Screening of crystals of the CdI2 type for a target Young's modulus

The objective was a Young's modulus of 57 GPa, within 1 GPa, from one of 9 crystals of the CdI2 type. Candidates were calculated one after another in CP2K with rev-vdW-DF2.

Earlier calculations had given the following values of mean nearest-neighbour distance for the candidates.

| candidate | mean nearest-neighbour distance (Å) |
|---|---|
| TaSe2 | 2.609 |
| TiSe2 | 2.562 |
| HfO2 | 2.091 |
| TiS2 | 2.423 |
| WSe2 | 2.568 |
| SnS2 | 2.626 |
| NbS2 | 2.490 |
| PtSe2 | 2.545 |
| ZrO2 | 2.126 |

The choice was guided by earlier results for crystals of the CdI2 type, among which a larger mean nearest-neighbour distance mostly went with a lower Young's modulus. The search started with TiS2, which gave 76 GPa. Since the value exceeded the target, TaSe2 was chosen for its larger mean nearest-neighbour distance of 2.609 Å. The result was 70 GPa. The value was above the target. SnS2 followed, with a larger mean nearest-neighbour distance of 2.626 Å, and yielded 57 GPa. The requirement was met, and no further crystals were examined.